# Tuning the transverse strain of Sn4SeS7 (Cm) by strain along [001] under uniaxial stress

The question is at which strain along [001] under uniaxial stress the transverse strain of Sn4SeS7 (Cm) reaches −0.52 %, within 0.09 %. Calculations with PET-OMat-S+D3(BJ) in UPET answer it. Runs are available only at -2, -1, +1 and +2 %.

The first run, at −2 %, gives 0.86 %. The last result was too high. The next setting was chosen on the side indicated by a known effect. That effect is that a crystal that is stretched in one direction usually shrinks across it. With −1 %, the value is 0.47 %. A straight line through the last two runs reaches the target at about +1.5 %. The nearest available setting is +2 %. It gives −0.88 %. A straight line through the last two results meets the target near +1.2 %. The run at +1 % gives −0.50 %. The search finished after four runs. The last result is within the tolerance.